Which of 12 crystals of three elements has a minimum direct gap of 3.7 eV, within 0.1 eV? We calculate the minimum direct gap for one candidate at a time, with r2SCAN in GPAW. Past calculations have worked out the volume per atom for each of these crystals. The table below collects them.

| candidate | structure | volume per atom (Å³) |
|---|---|---|
| CaY2Se4 | spinel | 30.7 |
| GaBN2 | P3m1 | 8.8 |
| LiInSe2 | Pna2_1 | 26.4 |
| Ga3In2As5 | Imm2 | 25.0 |
| ScInO3 | R3c | 12.2 |
| CsLiS | P6_3/mmc | 27.9 |
| AlInAs2 | R3m | 25.5 |
| CaHF | P4/nmm | 13.4 |
| ScAlO3 | P4/mbm | 9.4 |
| Hf4GeSn3 | P-43m | 32.9 |
| ScInO3 | P3m1 | 11.8 |
| SrHgO2 | R-3m | 20.3 |

For crystals of three elements, earlier results point one way. When the volume per atom is larger, the minimum direct gap is mostly smaller. That helps decide which candidate to try. The first candidate is LiInSe2. Its minimum direct gap comes out at 2.2 eV. To bring the value up, we need a smaller volume per atom. ScInO3 (R3c) has 12.2 Å³ and gives 3.5 eV. A linear estimate points to a volume per atom near 10.0 Å³. The nearest remaining candidate is ScAlO3, with 9.4 Å³. Its result is 2.7 eV. This goes the wrong way. ScAlO3 did not follow the trend, which shows that the volume per atom alone does not decide. We continue. To bring the value up, we need a smaller volume per atom. GaBN2 has 8.8 Å³ and gives 3.6 eV. This crystal is the one that was sought, and the search stops.